It is to be found which of 8 arsenic-doped crystals reaches a change in volume per atom of 3.93 % to within 0.20 %. For this, PBEsol calculations in Quantum ESPRESSO 7.5 are run on one candidate at a time. Below, the candidates are listed together with their distance to the site's neighbours, known from earlier calculations.

```
candidate	crystal structure	defect	mean distance to neighbours (Å)
BaLi2MgP2O8	P-3	As-doped, cell of 42 atoms	1.715
Zr2SN2	C2/m	As-doped, +2.4% biaxial strain in the (11-20) plane, cell of 35 atoms	3.211
SrZn2P2	P-3m1	As-doped, cell of 30 atoms	2.523
Cd2HgSe3	I-4m2	As-doped, cell of 30 atoms	2.574
CoNi2Si6	P-3m1	As-doped, cell of 36 atoms	2.566
Al2GaN3	P3m1	As-doped, cell of 24 atoms	2.228
MnS	R-3m	As-doped, cell of 28 atoms	2.535
NbWSiC	Pmm2	As-doped, cell of 32 atoms	2.813
```

For arsenic-doped crystals, it is known from earlier results that a larger distance to the site's neighbours mostly goes with a smaller change in volume per atom. Candidates are chosen with this in mind.

A first calculation was made for As-doped Al2GaN3, giving 7.37 %. That is too high, so the next candidate should have a larger distance to the site's neighbours: As-doped NbWSiC, with a distance to the site's neighbours of 2.813 Å. It gives 0.25 %. From a straight line through the last two points, the target is expected at a distance to the site's neighbours of about 2.511 Å. The run was made for As-doped SrZn2P2, whose distance to the site's neighbours of 2.523 Å is closest, giving 0.81 %. At this stage the search is considered complete, with no crystal found. The results so far, read together with the search rule, point to a distance to the site's neighbours between 2.228 Å and 2.523 Å. No untried candidate is located in that range. Of all the results, the one for As-doped SrZn2P2 came closest, at 0.81 %. The total effort amounted to three runs.